### Selecting a crystal by minimum direct gap from films with (11-20) faces that contain selenium

Which of 10 films with (11-20) faces that contain selenium has a minimum direct gap of 2.5 eV, within 0.1 eV? The minimum direct gap is calculated with PBEsol in VASP, one candidate at a time.

The mean nearest-neighbour distance of each candidate is known from earlier calculations and is listed below.

| candidate | crystal structure | film | mean nearest-neighbour distance (Å) |
|---|---|---|---|
| Cd5Te4Se(11-20) | R3m | 9.1 Å | 2.7187 |
| Pb2SeS(11-20) | P3m1 | 7.6 Å | 2.7265 |
| Zn4SeS3(11-20) | P3m1 | 5.7 Å | 2.2817 |
| Cd2TeSe(11-20) | P3m1 | 4.5 Å | 2.6140 |
| Zn3Te2Se(11-20) | P3m1 | 4.2 Å | 2.4678 |
| MgPbSeS(11-20) | P-6m2 | 3.9 Å | 2.6129 |
| Cd4Te2SeS(11-20) | R3m | 8.8 Å | 2.6222 |
| MgSe(11-20) | wurtzite | 4.2 Å | 2.5044 |
| MgPbSe2(11-20) | R-3m | 8.1 Å | 2.6409 |
| Be4CdSe2S3(11-20) | R3m | 7.2 Å | 2.1128 |

Earlier results for films with (11-20) faces that contain selenium show that those with a larger mean nearest-neighbour distance mostly have a smaller minimum direct gap. This guides the choice among the candidates. First comes Cd5Te4Se(11-20). Its minimum direct gap is 1.4 eV. The result is too low. A crystal with a smaller mean nearest-neighbour distance follows, Zn4SeS3(11-20) at 2.2817 Å, and gives 2.5 eV. This crystal meets the target of 2.5 eV within the tolerance and is the one that was looked for.